Choosing among crystals that contain aluminium to match a set effective hole mass

Which of 12 crystals that contain aluminium has an effective hole mass of 0.32 mₑ, to within 0.02 mₑ? Calculations with optB88-vdW in SIESTA, one candidate at a time, answer this. Earlier calculations provide the band gap for every candidate, shown here.

```
candidate	structure	band gap (eV)
Al4AsP3	Amm2	1.47
AlGa2N3	I-4m2	2.32
Al2InN3	P-3m1	2.10
Al4PN3	Cm	0.40
AlGa2P3	P6_3mc	1.38
AlIn2AsP2	P3m1	0.44
YScAlN3	P3m1	0.42
NaLiAl2Se4	C222_1	2.54
Al3Sb2As	I-4m2	0.96
AlGaInP3	P3m1	0.77
Al6AsP5	Cm	1.61
Ga3AlN4	Cm	2.23
```

Earlier results for crystals that contain aluminium show that those with a larger band gap mostly have a larger effective hole mass, which guides the choice.

The search begins with Al6AsP5, giving 0.37 mₑ. Too high, then, so we look for a smaller band gap and pick Al4AsP3 (1.47 eV). The result is 0.31 mₑ. The result meets the target of 0.32 mₑ, so this is the crystal we wanted.